Among 15 crystals of two elements, one is sought whose Young's modulus equals 48 GPa to within 10 GPa. Candidates are calculated in turn with PET-OMAD-S, using UPET 0.3.1. The table below gives, for each candidate, the volume per atom obtained in earlier calculations.

```
candidate,volume per atom (Å³)
In2Pt (antifluorite),21.6
IrW (Pmma),14.7
VMo3 (Cmmm),14.7
TaC (zinc blende),13.8
Re2Si (I4/mmm),13.4
ZrAl (P4/mmm),18.8
Mn3Fe (Cu3Au type),10.2
Be5Pt (F-43m),8.7
Ga3Pt2 (P-3m1),16.3
SrHg (CsCl type),30.0
Li2Cd5 (P4/mbm),19.9
LuPd3 (Cu3Au type),16.3
Ti3Ga (P6_3/mmc),15.7
BaSe (rock salt),35.3
V3Sb (Pm-3n),14.4
```

For crystals of two elements, previous results indicate that the Young's modulus is mostly lower where the volume per atom is larger. The choice of the next candidate is based on this trend. LuPd3 is calculated first and gives 188 GPa. The value lies above the target. The search therefore turns to In2Pt, whose volume per atom of 21.6 Å³ is larger, and obtains 73 GPa. Since the value is too high, SrHg is calculated next, its volume per atom (30.0 Å³) being larger. The result is 46 GPa. This crystal is the one sought, and the search concludes after three runs.